We searched for the thickness of a film with (001) faces that brought the density of states near the Fermi level of ZrHf2C3 (Immm) to 0.54 states/eV per atom, to within 0.01 states/eV per atom, using PBE calculations in VASP. Only a fixed set of settings was available for the simulations: 5, 9.9, 14.9 and 19.8 Å.

Starting at 9.9 Å, the calculation returned 0.33 states/eV per atom. Since the result fell short and a single run said nothing about the direction, 5 Å was tried next. It gave 0.54 states/eV per atom. The value was within the tolerance of the target, which ended the search after two runs.